Picking one of the crystals that contain lithium by its band gap

The task is to find, among 12 crystals that contain lithium, a crystal whose band gap is 0.99 eV to within 0.08 eV. Each candidate is calculated in turn with MS2, using GPAW. The following table shows the known mean atomic mass of all candidates.

\begin{tabular}{lr}
\hline
candidate & mean atomic mass (u) \\
\hline
NaLi2Sb (Heusler) & 40 \\
Na3LiH4 (Pm-3m) & 10 \\
LiO (rock salt) & 11 \\
Li2ScAsS4 (C2/m) & 33 \\
LiAlSi (half-Heusler) & 21 \\
Li3Sb (P6\_3/mmc) & 36 \\
LiCd2Ge (F-43m) & 76 \\
NaLi2P (Heusler) & 17 \\
LiInSi (half-Heusler) & 50 \\
LiPb (CsCl type) & 107 \\
LiGa2Ru (Heusler) & 62 \\
Li2GaPd (F-43m) & 48 \\
\hline
\end{tabular}

For crystals that contain lithium, earlier results suggest that a higher mean atomic mass mostly goes with a smaller band gap. This trend helps us decide which candidate to try next.

Our first choice is Na3LiH4. Its band gap is 4.02 eV. Because the value is above the target, we look for a higher mean atomic mass and take LiCd2Ge (76 u). Its result is 0.00 eV. A straight line through the last two results puts the target at a mean atomic mass of about 60 u. Of the candidates left, LiGa2Ru is closest, at 62 u. It gives 0.00 eV. The result lies below the target. Following the rule of thumb, we pick a crystal whose mean atomic mass is lower, namely NaLi2Sb (40 u), and obtain 1.00 eV. The search among the crystals is complete, since this one meets the target of 0.99 eV.